## Choice of share of Si replaced by Sn for a target density in SiO2 (P6_3/mmc)

For SiO2 (P6_3/mmc) I look for the share of Si replaced by Sn that brings the density to 2.890 g/cm³ within 0.040 g/cm³. The runs are r2SCAN calculations done in VASP. Calculations can be done at 0, 25, 50, 75 and 100 % and at no other settings.

A first calculation at 0 % yields 1.968 g/cm³. I began at an extreme setting, and the value came out too low. That leaves the settings on a single side, and of these I take 25 % next. The result is 2.366 g/cm³. On a straight line through the last two runs the target lies at about 58 %, so I go to 50 %, the nearest setting on offer. It gives 2.620 g/cm³.

The linear estimate through the last two points is 77 %. Taking the nearest available setting, 75 %, I obtain 2.807 g/cm³. The last step went the right way but not far enough, so I go on to 100 %. It gives 2.898 g/cm³. This result lies close enough to 2.890 g/cm³, and the search ends after five runs. Exactly 2.890 g/cm³ would, by interpolation between the runs, lie at about 97.8 %.